Crystals that contain oxygen: identification of a crystal with a target band gap

Which of 13 crystals that contain oxygen has a band gap of 4.948 eV within 0.200 eV? Candidates are calculated one after the other with PBEsol+D3 in GPAW. The input structures were relaxed with PBE prior to this work. For all candidates the mean atomic mass is available in advance:

```
candidate           mean atomic mass (u)
InAgO2 (P4/mmm)                     63.7
SiO2 (rutile)                       20.0
SiGeO4 (P2_1/c)                     27.5
GaInO3 (R-3)                        46.5
Li4CS6O (P31m)                      20.7
CuSbSO (R3m)                        58.3
NaInO2 (P4mm)                       42.5
CaZn3O4 (Amm2)                      37.5
GaInO3 (R32)                        46.5
InCuO2 (P4mm)                       52.6
ZnSnO3 (C2/m)                       46.4
Al2TeO6 (P4_2/mnm)                  30.8
LiAlSiGeO6 (C2)                     23.1
```

For crystals that contain oxygen, earlier results indicate that a higher mean atomic mass mostly goes with a smaller band gap. The next candidate is chosen on this basis.

Starting with LiAlSiGeO6, the result is 3.992 eV. Since the value is below the target, SiO2 is chosen next for its lower mean atomic mass of 20.0 u. It yields 5.026 eV. This is the required crystal. The search is complete after two runs.